Calculations with r2SCAN, carried out in VASP for one candidate after another, are used to find which of 12 crystals of space group I-4m2 has a density of 5.4 g/cm³ within 0.1 g/cm³.

As a guide, the known mean atomic mass of each candidate is collected in the table that follows.

| candidate | mean atomic mass (u) |
|---|---|
| ZnCd2Te2Se | 104 |
| SnSb2Te4 | 125 |
| AlGa2AsP2 | 51 |
| AlIn2P3 | 58 |
| AlB2As3 | 46 |
| TiSiO4 | 23 |
| ScTaSiGeO8 | 38 |
| HfVCN | 64 |
| In3Sb2P | 103 |
| KLiHgTe2 | 100 |
| GeSb2Te4 | 118 |
| ZnCd2SeS2 | 72 |

For crystals of space group I-4m2, earlier results link a higher mean atomic mass to a higher density in most cases. The choice of the next candidate follows this rule.

A first calculation, for SnSb2Te4, yields a density of 6.1 g/cm³.

With the last value too high, ZnCd2Te2Se is taken next, as its mean atomic mass (104 u) is lower. The calculation yields 5.6 g/cm³.

A linear estimate from the two latest results places the target near a mean atomic mass of 96 u. Among the remaining candidates, KLiHgTe2 (100 u) is closest, and its result is 5.3 g/cm³.

Here the target of 5.4 g/cm³ is met, and the crystal in question has been found after three runs.